The task is to locate the biaxial strain in the (001) plane for which the density of Cs2BaSnI6 (P4/m) equals 4.050 g/cm³, with a tolerance of 0.007 g/cm³. All runs use PET-MAD-S 1.6 in UPET. Calculations are available only at -1, -0.5, 0, +0.5 and +1 %, so the question can be answered only for these settings.

At −0.5 %, the initial calculation yields 4.153 g/cm³. As the result is too high and stretching a crystal usually lowers its density, the search moves to 0 %. That run gives 4.120 g/cm³. A linear estimate based on the last two results gives about +1.06 %. At +1 %, the nearest available setting, the value is 4.054 g/cm³. Since the target of 4.050 g/cm³ is met within the tolerance, the search stops here.

Listed in the table that follows are all of the runs discussed above, from first to last.

```
strain (%),density (g/cm³)
-0.5,4.153
0,4.120
1,4.054
```